This search looked for the biaxial strain in the (0001) plane at which Sb (R-3m) had a volume per atom of 32.12 Å³, within 0.06 Å³. All runs used r2SCAN in VASP. Only the settings -2.4, -1.2, 0, +1.2 and +2.4 % were accessible to the calculations.

A first run was made at 0 %. It gave 31.50 Å³.

The result was too low, and it is known that stretching a crystal usually gives it more volume. The search therefore moved to +1.2 %, which gave 31.81 Å³.

The last two runs, joined by a straight line, pointed to about +2.4 %. The next run was therefore made at +2.4 %, the nearest available setting, and gave 32.14 Å³.

The value fell within the tolerance around the target of 32.12 Å³, which ended the search.